## A set minimum direct gap sought among crystals of four elements

Goal: among 17 crystals of four elements, a crystal with a minimum direct gap of 5.7 eV (within 0.2 eV). Each candidate was run singly with TASK in GPAW. The crystal structures had been relaxed with r2SCAN before these calculations. The mean atomic mass of each candidate was already known:

| candidate | structure | mean atomic mass (u) |
|---|---|---|
| Ti2SiGeO8 | I-4m2 | 27 |
| LaLuAl2O6 | P-3m1 | 46 |
| GaCuSiSe4 | I-4 | 68 |
| Ba3TiSn2O9 | P-3m1 | 56 |
| AlGa2InAs4 | P-4m2 | 73 |
| LiMg2InS4 | I-42m | 37 |
| Mg2HfGeO6 | R3 | 40 |
| TiGe2SnO6 | Fm-3m | 41 |
| AgCNO | R3m | 37 |
| Cd2SiGeN4 | I-4 | 48 |
| LaYAl2O6 | P4/mmm | 38 |
| Cu2HgGeS4 | I-42m | 66 |
| Zn2SiGeSb4 | I-4 | 90 |
| LaYAl2O6 | R32 | 38 |
| RbK2BiI6 | Fm-3m | 113 |
| HfSi2PbO8 | Imm2 | 47 |
| Rb2KInF6 | Fm-3m | 44 |

Earlier results for crystals of four elements showed that those with a higher mean atomic mass mostly had a smaller minimum direct gap. This guided the choice of candidates.

A first calculation on Rb2KInF6 gave a minimum direct gap of 8.6 eV. The last result was above the target. Next was AlGa2InAs4, chosen for its higher mean atomic mass of 73 u, and it gave 1.5 eV. A straight line through the last two results put the target at a mean atomic mass of about 56 u. Of those left, Ba3TiSn2O9 came nearest (56 u) and gave 3.9 eV. Result too low. Moved to a lower mean atomic mass with LaLuAl2O6 (46 u): 5.6 eV. The value fell within the tolerance, so the search ended with this crystal.